At which share of Si replaced by Ge does the mean nearest-neighbour distance of Si3Sn (R3m) reach 2.492 Å, to within 0.006 Å? We answer this with PBE calculations in the unnamed code. The set of possible settings is limited to 0, 33.3, 66.7, 83.3 and 100 %.

The search begins with a run at 100 %, which gives 2.547 Å. Starting from an extreme setting gave a value that is too high. That leaves settings on one side only, and the next run, with 83.3 %, gives 2.510 Å.

The step helped but did not go far enough. At 33.3 %, further along, the result is 2.464 Å. A linear estimate from the last two runs puts the target near 64 %. We run at 66.7 %, the closest setting available, and get 2.490 Å. The result lies within the tolerance, and the search is done after four runs.